**Locating the biaxial strain in the (001) plane that gives PtSnS4 (P2/m) a chosen minimum direct gap**

Target: a minimum direct gap of 1.602 eV for PtSnS4 (P2/m), within 0.020 eV. The setting varied is biaxial strain in the (001) plane, and each run uses HSE06@PBE in GPAW 26.7.0. All structures were relaxed with PBE+D3(BJ) before these calculations. Calculations are restricted to -2, -1, 0, +1 and +2 %, with no values in between.

First run: 1.554 eV at -2 %.

An extreme setting was tried first and gave too low a value. The remaining options all lie on one side, so 0 % comes next: 1.697 eV.

A linear estimate from the last two runs puts the target near -1.3 %. The closest setting available, -1 %, gives 1.633 eV.

Neither -2 % nor -1 %, adjacent among the available settings, lands within the tolerance of the target value, though 1.602 eV lies between their results. Closest: -1 %, giving 1.633 eV. Interpolating linearly gives roughly -1.4 %.